Which of 15 crystals of two elements has a minimum direct gap of 1.6 eV, within 0.2 eV? The minimum direct gap is calculated with PBE0 in VASP 6.6.1, one candidate at a time. The structures come from an earlier relaxation with PBE.

The table below gives the mean atomic mass of each candidate, known in advance.

```
candidate	mean atomic mass (u)
HgTe (P3_221)	164
CeO2 (fluorite)	57
GaSb (wurtzite)	96
MgO (wurtzite)	20
Si5Ge3 (C2/c)	45
BeO (zinc blende)	13
HgS (wurtzite)	116
BaTe (rock salt)	132
SnC (wurtzite)	65
CdF2 (fluorite)	50
SiGe (Ama2)	50
AgP2 (P2_1/c)	57
GaAs (wurtzite)	72
GeC (wurtzite)	42
SiC (wurtzite)	20
```

Earlier results for crystals of two elements show that those with a higher mean atomic mass mostly have a smaller minimum direct gap. This guides the choice of the next candidate.

For a start, CdF2 is taken. Its minimum direct gap is 6.4 eV. The value lies above the target, so the next candidate needs a higher mean atomic mass. HgS, with 116 u, gives 1.1 eV. By a linear estimate from the last two results, the target lies near a mean atomic mass of 110 u. The closest candidate left is GaSb (96 u). It gives 1.1 eV. Since the value is too low, GaAs is chosen next for its lower mean atomic mass, 72 u. It gives 1.7 eV. The result meets the target value 1.6 eV. This crystal is the one sought, found after four runs.